Search among 10 crystals that contain germanium for a band gap of 1.1 eV, tolerance 0.1 eV. Each candidate run separately with LDA in PySCF. Note on geometry. Relaxed earlier with PBEsol, a different method. Candidates and their mean atomic mass, known in advance:

```
candidate,structure,mean atomic mass (u)
GeO2,I4_1/amd,34.88
Ge2Sb2Te5,Cm,114.09
SiGe,P-6m2,50.36
Zr3Ge3N8,R3,43.12
Ge5Sn3,P3m1,89.91
K2GeF6,P-3m1,29.42
SiGeSn6,P-4m2,101.62
Si8GeSnC10,Pm,26.81
Si5Ge,P3m1,35.51
GeO2,fluorite,34.88
```

Among crystals that contain germanium, earlier results link a higher mean atomic mass to a smaller band gap in most cases. The choice follows this. First candidate: GeO2 (fluorite). Band gap: 0.0 eV. This is below the target, so a crystal with a lower mean atomic mass is next: Si8GeSnC10, with 26.81 u. It gives 1.1 eV. That matches the target of 1.1 eV. This is the crystal we looked for.